Setting the mean nearest-neighbour distance of PtGe2Se3S3 (single layer) by varying the biaxial strain in its plane

We determine the biaxial strain in its plane at which PtGe2Se3S3 (single layer) has a mean nearest-neighbour distance of 2.466 Å. The tolerance is 0.001 Å. Calculations use PBE as implemented in the unnamed code. Calculations are available only at 0, +0.5, +1 and +2 %.

Our first run uses 0 % and returns 2.447 Å. The result to date is too low. The next step follows from the fact that stretching a crystal usually moves its atoms apart. Setting +1 % gives 2.456 Å. We draw a straight line through the last two results. It reaches the target at about +2.11 %. At +2 %, the nearest option, we obtain 2.466 Å. The target is met at +2 %, with 2.466 Å. The search used three runs in total.